Calculations with LDA in ABINIT are used to determine the biaxial strain in the (10-10) plane at which Al2GaN3 (P-3m1) reaches a minimum direct gap of 3.246 eV, allowing a deviation of 0.030 eV. Structural relaxation had been performed earlier with PBEsol, and the resulting crystal structures were used as they were. Calculations are available only at 0, +1.2, +2.4 and +3.6 %, so the answer can be given only in terms of these settings.

A first calculation at +2.4 % gives a value of 3.425 eV. With the value too high and only one point available, it is unclear which way the setting should move, so a further run is made at +1.2 %, where the result is 3.640 eV. The last two runs, joined by a straight line, suggest that the target lies at about +3.4 %. The next run therefore uses +3.6 %, the nearest setting available, and gives 3.227 eV. Since this agrees with the target of 3.246 eV within the tolerance, no further runs are needed.